LDA calculations in Quantum ESPRESSO are used to find the pressure at which Si2N2O (Cmc2_1) has a lattice parameter a of 8.8327 Å, to within 0.0070 Å. Only the settings 0, 1.5, 3 and 6 GPa are open for runs.

First run at 0 GPa: 8.8644 Å. Current value: too high. It is known that pressure usually shortens the lattice parameters. This points to 1.5 GPa as the next setting, and it gives 8.8361 Å. That is near enough to 8.8327 Å, so the search ends after two runs.